Target: a volume per atom of 14.3 Å³, within 0.3 Å³. Candidates: 12 crystals of space group Fd-3m. Each is calculated in turn with MACE-MPA-0 in MACE 0.3.16.

The table lists the known mean atomic mass for each candidate.

| candidate | mean atomic mass (u) |
|---|---|
| AlCu | 45 |
| Ta2Cd2O7 | 64 |
| AlAg | 67 |
| Ni3O4 | 34 |
| AgO2 | 47 |
| Fe3Mo3N | 67 |
| ScAlN2 | 25 |
| Lu2Si2O7 | 47 |
| Nd2Zr2O7 | 53 |
| Ta | 181 |
| CuO2 | 32 |
| Ti2C | 36 |

For crystals of space group Fd-3m, earlier results link a higher mean atomic mass to a larger volume per atom in most cases, which helps pick the next candidate. The first candidate is Ni3O4, with a volume per atom of 9.9 Å³. Too low. Next comes AlAg, with a higher mean atomic mass of 67 u. Result: 17.2 Å³. By a straight line through the two latest results, the target lies near a mean atomic mass of 54 u. Nd2Zr2O7, at 53 u, is nearest and gives 14.3 Å³. This crystal meets the target of 14.3 Å³, and the search ends after three runs.